## How to set the pressure so that Co3RuSi8 (C2/m) reaches a chosen change in volume per atom

We want the pressure at which Co3RuSi8 (C2/m) has a change in volume per atom of -2.352 %, give or take 0.100 %. The runs below use MACE-MPA-0 in MACE 0.3.16. The choice is limited to 1.5, 3, 4.5 and 6 GPa, so any answer has to be one of those.

Starting at 6 GPa, the run gives -3.102 %. Too low on the first try, and that try was already at one end of the range. So the remaining candidates all lie on one side, and the next run uses 3 GPa, giving -1.625 %.

The linear estimate through the last two runs is about 4.5 GPa. Running the nearest setting, 4.5 GPa, gives -2.379 %. The result is within the tolerance around the target, which ends the search after three runs.

To keep things easy to follow, all runs are collected below in the order they were done.

```
pressure (GPa),change in volume (%)
6,-3.102
3,-1.625
4.5,-2.379
```